We look for the biaxial strain in the (001) plane that gives TaWMo3 (Cm) a mean nearest-neighbour distance of 2.70 Å, to within 0.01 Å, using EAM in LAMMPS. The setup allows runs at -3.6, -2.4, -1.2 and 0 % and at no other settings.

The run at 0 % gives 2.73 Å. We know that stretching a crystal usually moves its atoms apart. With the value too high, the next setting is -2.4 %, and it returns 2.68 Å. From the last two runs a straight line gives roughly -1.4 %. We take -1.2 % as the nearest setting. Result: 2.70 Å. That is within the tolerance. The search takes three runs in total.

All runs so far appear here in order:

| strain (%) | mean nearest-neighbour distance (Å) |
|---|---|
| 0 | 2.73 |
| -2.4 | 2.68 |
| -1.2 | 2.70 |